Among 14 crystals that contain phosphorus, one with a density of 4.643 g/cm³ is wanted. Results within 0.200 g/cm³ count as a match. The density comes from PBEsol calculations in Quantum ESPRESSO, done for one candidate after another.

The following table gives the mean atomic mass of each candidate, which is already known.

```
candidate,structure,mean atomic mass (u)
Al2PN,R-3m,25
AlIn4Sb3P2,Imm2,91
Ga2In2As3P,P3m1,78
Al3BP4,P-43m,27
Ga2SbP,Pmc2_1,73
Ga2PN,Cm,46
MnRuP2,Pmn2_1,54
In4SbP3,P-43m,84
Ru8Ge2BP,I4mm,83
Rb2Ti2Cu2PN3,Fmm2,47
Al2Ga2AsP3,Amm2,45
In4Sb3P,P-43m,107
GaIn2P3,P-3m1,65
Al2InSbP2,P3m1,59
```

The choice of candidate follows earlier results. For crystals that contain phosphorus, the mean atomic mass and the density mostly rise together.

1. First, Al2PN is calculated. The result is 3.474 g/cm³.
2. The value lies below the target. A crystal with a higher mean atomic mass is therefore next. This is Al2Ga2AsP3, at 45 u. The result is 3.595 g/cm³.
3. Since the value is too low, the search moves to a higher mean atomic mass. The next candidate is Al2InSbP2, with 59 u. It gives 3.996 g/cm³.
4. Following a linear estimate, the target should lie at a mean atomic mass of about 82 u. No remaining crystal is closer to this than Ru8Ge2BP, at 83 u. Its result is 10.263 g/cm³.
5. From the last two results, a straight line points to a mean atomic mass near 61 u. Among those left, GaIn2P3 has the closest value, 65 u. The calculation gives 5.724 g/cm³.

After five runs, no matching crystal was found. The search rule and the earlier results set the expected mean atomic mass between 59 u and 65 u. However, no untried candidate has a mean atomic mass in this interval. The nearest result belongs to Al2InSbP2, with a value of 3.996 g/cm³.